The aim is to find the share of S replaced by Se at which the volume per atom of ZnHgTeS (Cm) equals 29.99 Å³, within a tolerance of 0.10 Å³. The calculations use PBE in VASP 6.6.1. The set of settings at which calculations were possible is limited to 0, 25, 50, 75 and 100 %.

The starting point is 50 %, for which the calculation returns 29.01 Å³. The value lies below the target. To establish the direction in which to proceed, a second run is made at 0 %, with the result 28.05 Å³. The change took the value further from the target. Reversing direction, a run at 100 % gives 30.01 Å³. This value meets the target of 29.99 Å³ within the tolerance, so no further runs are required. The runs, when interpolated, suggest that the value would equal 29.99 Å³ exactly at about 99.0 %.

All of the calculations mentioned in the preceding paragraphs are summarised below in chronological order.

| share replaced (%) | volume per atom (Å³) |
|---|---|
| 50 | 29.01 |
| 0 | 28.05 |
| 100 | 30.01 |